**Finding the pressure that gives Ge4Te3Se (Pm) the wanted density**

So here's the problem: for Ge4Te3Se (Pm), what pressure gives a density of 6.68 g/cm³, to within 0.03 g/cm³? We'll work it out with PBEsol calculations in GPAW. We can only run the calculation at a fixed set of settings, namely 0, 2, 4 and 6 GPa.

At 0 GPa, the first calculation comes out at 6.21 g/cm³.

The value so far is too low. We know that pressure raises the density, so the next setting should lie on the side that corrects this. That points to 2 GPa, which gives 6.46 g/cm³.

A straight line through the last two results hits the target at roughly 3.8 GPa. The nearest setting to that is 4 GPa, which gives 6.68 g/cm³.

Since this is within the tolerance of the target value, there is no need for another run.